A crystal with the wanted elastic constant C12 among crystals of space group P3m1

Target: an elastic constant C12 of 54 GPa, within 2 GPa, for one of 9 crystals of space group P3m1. Calculations are done one at a time with LDA in the unnamed plane-wave code.

Known mean nearest-neighbour distance values for the candidates, from earlier calculations:

\begin{tabular}{lr}
\hline
candidate & mean nearest-neighbour distance (Å) \\
\hline
Zn6TeSe3S2 & 2.369 \\
ZnCdO2 & 1.986 \\
Al3AsP2 & 2.365 \\
Cd6TeSe3S2 & 2.562 \\
ZrPI & 2.667 \\
TiSiC2 & 1.918 \\
Ga2AsP & 2.361 \\
Zn5CdS6 & 2.307 \\
Hg6TeSe3S2 & 2.584 \\
\hline
\end{tabular}

Earlier results for crystals of space group P3m1 show that those with a larger mean nearest-neighbour distance mostly have a lower elastic constant C12. This guides the choice. Starting with TiSiC2, the elastic constant C12 comes out at 122 GPa. The result is above target. Next comes Cd6TeSe3S2, whose mean nearest-neighbour distance is larger at 2.562 Å, and it gives 50 GPa. The result lies below the target. The next candidate therefore has a smaller mean nearest-neighbour distance: Al3AsP2, at 2.365 Å, which gives 55 GPa. Close enough to 54 GPa, so this crystal is the answer. Stopped after three runs.